The density we want: a search through crystals of space group R-3m that contain germanium

I search 8 crystals of space group R-3m that contain germanium for a density of 8.98 g/cm³, within 0.20 g/cm³. Each candidate gets its own SCAN calculation in VASP.

Each candidate's mean atomic mass, already known beforehand, is in the table below.

```
candidate   mean atomic mass (u)
Sc2GeTe                     72.5
Ge2Sn2Se3S                  81.5
Ag5Ge2                      97.8
SiGe                        50.4
Ge2TeSe                     88.0
Sc2GeS                      48.7
HfTiGe2                     92.9
Sc2GeSe                     60.4
```

Earlier results for crystals of space group R-3m that contain germanium show that those with a higher mean atomic mass mostly have a higher density, and I use that to guide the choice.

SiGe goes first, at 3.92 g/cm³.

The result falls short, so a crystal with a higher mean atomic mass comes next. For Ag5Ge2 (97.8 u) I get 9.02 g/cm³.

This meets the target 8.98 g/cm³ within the tolerance, and the search ends with this crystal.